Finding the share of Sn replaced by Ge that gives SiSn (zinc blende) a desired shear modulus

Calculations with PBE in VASP are used to determine the share of Sn replaced by Ge at which SiSn (zinc blende) reaches a shear modulus of 49.99 GPa, allowing a deviation of 1.00 GPa. Calculations are available only at 0, 25, 50, 75 and 100 %, so the answer can be given only in terms of these settings.

The first setting tried is 0 %, which gives 37.21 GPa. With the first run at one end of the range producing a value that was too low, only settings lying on one side were left to examine. Of these, 25 % came next, and the result was 39.91 GPa. The last step went in the right direction but not far enough, so the next run is made further on, at 75 %, giving 49.37 GPa. This falls within the tolerance around the target of 49.99 GPa, so the search closes after three runs.

The complete sequence of runs set out above is given in the table below, from the first calculation to the last.

```
share replaced (%),shear modulus (GPa)
0,37.21
25,39.91
75,49.37
```